Among 11 crystals that contain gallium, which one has a transverse speed of sound of 3.535 km/s, within 0.030 km/s? I find out with PBEsol calculations in VASP 6.6.1, one crystal at a time. Here is the mean nearest-neighbour distance of each candidate, as known from previous calculations.

\begin{tabular}{lrr}
\hline
candidate & structure & mean nearest-neighbour distance (Å) \\
\hline
YGaO3 & P3m1 & 2.00 \\
Ga4SbAs2P & P-42m & 2.44 \\
GaAlN2 & Pmn2\_1 & 1.90 \\
AlGa2InS6 & R3 & 2.40 \\
Ga5AsP4 & I-4 & 2.36 \\
GaAl3As4 & Pmm2 & 2.46 \\
Ga5Sb4As & Cm & 2.57 \\
Al2GaAsN2 & I-4m2 & 2.03 \\
Ga4Si2SeS & I-4 & 2.40 \\
AlGa4AsP4 & Imm2 & 2.37 \\
AlGa2As2P & I-4m2 & 2.41 \\
\hline
\end{tabular}

To pick candidates, I rely on what earlier results show for crystals that contain gallium: those with a larger mean nearest-neighbour distance mostly have a lower transverse speed of sound.

Starting with AlGa2As2P, I find 3.188 km/s. I need a higher value, so I go to a crystal with a smaller mean nearest-neighbour distance. For Ga5AsP4, with 2.36 Å, I get 3.402 km/s. Too low. The next candidate should have a smaller mean nearest-neighbour distance, so I pick Al2GaAsN2 (2.03 Å), which gives 3.553 km/s. Al2GaAsN2 meets the target with 3.553 km/s, after three runs.